# Screening crystals that contain scandium for a prescribed maximum zone-centre phonon frequency without LO shift

A crystal with a maximum zone-centre phonon frequency without LO shift of 1717.67 cm⁻¹ within 30.00 cm⁻¹ is sought among 15 crystals that contain scandium. The calculations, performed one candidate at a time, employ PET-MAD-S 1.6+D3(BJ) in UPET. The following table gives the mean nearest-neighbour distance of the candidates, taken from previous calculations.

```
candidate    structure  mean nearest-neighbour distance (Å)
ScBi2SbTe6         R3m                                 3.01
YSc2GaN4           R3m                                 2.23
Sc2GaInB2N6         C2                                 1.70
ScGaN2            R-3m                                 2.15
ScAlN2            R-3m                                 2.10
YSc2Ga2N5         Imm2                                 2.17
YScAlN3           P3m1                                 2.21
Sc2In2As3F3         C2                                 2.30
YSc2Al2N5         R-3m                                 2.16
YSc4N5            I4/m                                 2.21
YSc2Al2N5          R3m                                 2.17
ScNbF8            Amm2                                 1.95
Y3Sc2InN6           Pm                                 2.30
ScAuI4            C2/m                                 2.90
ScAl3B2N6           P1                                 1.70
```

Earlier results for crystals that contain scandium show that those with a larger mean nearest-neighbour distance mostly have a lower maximum zone-centre phonon frequency without LO shift. This tendency guides the choice of candidates.

For the first candidate, ScAuI4, the calculation yields 234.11 cm⁻¹.

The result being too low, the search proceeds to Sc2GaInB2N6, whose mean nearest-neighbour distance of 1.70 Å is smaller. It returns 1707.82 cm⁻¹.

With this result, the desired crystal has been found after two runs in total.